Among 10 crystals that contain selenium, one with an effective hole mass of 0.354 mₑ, within 0.010 mₑ, was sought. Each candidate was calculated in turn with PBEsol+D3(BJ) in SIESTA. The table below lists the band gap of each candidate, taken from earlier calculations.

| candidate | structure | band gap (eV) |
|---|---|---|
| Cd4HgSe5 | I-4m2 | 0.3 |
| MgZnSe2 | P6_3mc | 1.8 |
| Al2SeS | R3m | 1.1 |
| In2SeS | P-3m1 | 0.6 |
| Mg2ZnCdSe4 | P3m1 | 1.5 |
| Cd4TeSeS2 | Cm | 0.6 |
| Zn4Te3Se | P-43m | 1.2 |
| Zn5Se2S3 | R3m | 1.8 |
| In4Se3S | P3m1 | 0.5 |
| Mg5SeS4 | I-4m2 | 3.0 |

Previous results for crystals that contain selenium indicated that the effective hole mass mostly rose with the band gap, those with a larger band gap having a larger effective hole mass. The search followed this.

The search began with Cd4HgSe5, which gave 0.096 mₑ. Too low, so the search moved to a larger band gap, choosing Zn4Te3Se at 1.2 eV. It gave 0.197 mₑ. This was too low, so a crystal with a larger band gap came next: MgZnSe2, whose band gap was 1.8 eV. It gave 0.352 mₑ. The crystal sought had been found, after three runs.